Which thickness of a film with (11-20) faces gives Cd4As2S (P3m1) an ionisation energy of 5.21 eV, within 0.02 eV? To find out, we calculate the ionisation energy with PBEsol in Quantum ESPRESSO at several settings. The choice is restricted to 4.4, 6.7, 8.9 and 11.1 Å, since these are the only settings at which a run can be made.

At 8.9 Å, the starting point, the result is 5.14 eV. This is too low, and a single run does not tell us which way to go. A second run at 6.7 Å gives 5.21 eV. This result lies within the tolerance, which completes the search.